Target: a density of 6.601 g/cm³ for ScRu (CsCl type), within 0.100 g/cm³. Parameter: share of Ru replaced by Cu. Method: PBE in VASP. Calculations are available only at the following settings: 0, 33.3, 66.7 and 100 %.

Run 1 at 0 % gives 7.309 g/cm³. Starting from an end setting gave a result that is too high. The search therefore proceeds in the one direction left open, to 33.3 %, where the result is 6.626 g/cm³. This meets the target of 6.601 g/cm³ within the tolerance, and the search stops here.